Our question: which of 11 mercury-doped crystals has a change in volume per atom of 0.64 %, within 0.10 %? We calculate the change in volume per atom for one candidate at a time, with PET-OMat-S in UPET 0.3.1.

From earlier calculations, we have the following values of distance to the site's neighbours.

| candidate | crystal structure | defect | mean distance to neighbours (Å) |
|---|---|---|---|
| Zn5SeS4 | I-4 | Hg-doped, cell of 30 atoms | 2.562 |
| ScAlGa2O6 | R3 | Hg-doped, cell of 40 atoms | 2.354 |
| AlGaIn2Sb4 | R3m | Hg-doped, cell of 32 atoms | 2.805 |
| InNi6As | P4/mmm | Hg-doped, cell of 32 atoms | 2.658 |
| ZnCdSi2As4 | I-4 | Hg-doped, cell of 64 atoms | 2.663 |
| GaIn2Sb3 | P3m1 | Hg-doped, cell of 24 atoms | 2.814 |
| Ga5As4P | Cm | Hg-doped, cell of 30 atoms | 2.620 |
| Cu6PtAs | Fm-3m | Hg-doped, cell of 32 atoms | 2.700 |
| GaAlSb2 | I-42d | Hg-doped, cell of 40 atoms | 2.799 |
| TiZnO3 | R-3 | Hg-doped, cell of 40 atoms | 2.352 |
| CuInS2 | I-42d | Hg-doped, cell of 32 atoms | 2.573 |

For mercury-doped crystals, past results show a trend. When the distance to the site's neighbours is larger, the change in volume per atom is mostly smaller. We let this guide the search. The first candidate is Hg-doped Zn5SeS4. Its change in volume per atom comes out at 1.93 %. Since the value exceeds the target, the next candidate should have a larger distance to the site's neighbours. This is Hg-doped Cu6PtAs, at 2.700 Å, which yields 1.61 %. Above the target, so the next candidate should have a larger distance to the site's neighbours. Hg-doped GaAlSb2, at 2.799 Å, gives 0.69 %. This crystal meets the target, 0.64 %, and we stop after three runs.